I search for the thickness of a film with (11-20) faces that gives Al2PN (P3m1) a minimum direct gap of 1.95 eV, within 0.03 eV. The runs use HSE06 in VASP 6.6.1. I relaxed the crystal structures beforehand with PBE, a different method from the one behind these values. The available runs cover 5.2, 7, 8.7 and 10.5 Å, with nothing in between.

My first run is at 10.5 Å. It gives 1.81 eV. A value below the target came from the very first run, which used an extreme setting. Only the settings on the opposite side are left, and 7 Å is tried next, giving 2.40 eV. The target sits between what 7 Å and 10.5 Å give. I run 8.7 Å, between them, which gives 1.96 eV. That result is close enough to 1.95 eV, and the search ends after three runs.

You can find every run from above in this table, kept in the order in which I made them.

| thickness (Å) | minimum direct gap (eV) |
|---|---|
| 10.5 | 1.81 |
| 7 | 2.40 |
| 8.7 | 1.96 |